Exercise: screening films with (110) faces for a target ionisation energy

Our target is an ionisation energy of 5.47 eV, with a tolerance of 0.05 eV. The candidates are 12 films with (110) faces. We compute their ionisation energies one by one with LDA in VASP. The crystal structures were relaxed beforehand with PBE.

The table lists the band gap of each candidate. These values come from earlier calculations.

```
candidate      crystal structure                    film  band gap (eV)
InAs(110)            zinc blende                   4.4 Å          1.394
ZnSe2(110)                  Pa-3                   4.5 Å          0.942
AgGaS2(110)                    –   8 Å, S at the surface          1.525
B7P5N2(110)                    –  11 Å, N at the surface          0.317
GaAs(110)            zinc blende                   4.1 Å          1.380
MgTe(110)            zinc blende                  16.1 Å          2.281
GeSe2(110)                 I-42d                  15.0 Å          1.326
CdBiS2Br(110)               C2/m                   7.8 Å          1.868
CdPdO2(110)                 Pmna                   5.3 Å          0.621
SiGeO4(110)               C222_1                   5.1 Å          3.947
AlN(110)             zinc blende                   6.2 Å          2.425
Si3GeC2(110)              C222_1                   9.1 Å          0.472
```

We can use a trend found in earlier results for films with (110) faces. In these crystals, the ionisation energy is mostly higher where the band gap is larger. That guides our choice.

The first candidate is CdBiS2Br(110). Its ionisation energy comes out as 6.39 eV. That value is too high. A smaller band gap should help, so we try ZnSe2(110) (0.942 eV). The result is 5.53 eV. The linear estimate gives a band gap of 0.877 eV. The best match left is CdPdO2(110), at 0.621 eV. The calculation gives 5.51 eV. The result for CdPdO2(110), 5.51 eV, meets the target of 5.47 eV. The search took three runs.